# LaFeSi (P4/nmm): strain along [110] under uniaxial stress required for a given mean nearest-neighbour distance

For LaFeSi (P4/nmm), the strain along [110] under uniaxial stress giving a mean nearest-neighbour distance of 2.537 Å, to within 0.001 Å, was sought through a series of calculations with r2SCAN in the unnamed plane-wave code. The runs were restricted to the following settings: -1, -0.5, 0, +0.5 and +1 %.

Starting at 0 %, the calculation returned 2.542 Å. -1 % was tried next and gave 2.537 Å. It had been chosen because the value was too high and because stretching a crystal usually moves its atoms apart. This was within the tolerance, and the search ended.